At which biaxial strain in the (111) plane would the density of CuBr (zinc blende) come to 5.34 g/cm³, within 0.01 g/cm³? This was determined by PET-MAD-S 1.6 calculations in UPET 0.3.1. The set of settings at which runs could be made was restricted to -1, 0, +1 and +2 %.

A first calculation was made at +1 %. The result was 5.24 g/cm³. At this point the result was too low. It is known that stretching a crystal usually lowers its density. The search therefore moved to 0 %, which gave 5.29 g/cm³. From the last two runs, a linear estimate placed the target near -1.0 %. The nearest available setting, -1 %, gave 5.34 g/cm³. This was within the tolerance of the target, and the search ended after three runs.